For PtSe2 (single layer), the strain along the line at right angles to a shortest lattice vector under uniaxial stress yielding an electron affinity of 4.407 eV to within 0.004 eV is sought. PBEsol calculations with VASP 6.6.1 are used for this purpose. Calculations were restricted to -2.4, 0, +1.2 and +2.4 %.

A value of 4.348 eV results from the initial calculation at 0 %. As this value lies below the target and the direction of change is not yet known, a second run is performed at +1.2 %, giving 4.379 eV. A linear estimate from the last two runs places the target near +2.3 %, so the closest available setting, +2.4 %, is used next and yields 4.409 eV. The result falls within the tolerance, and the search was terminated at this point.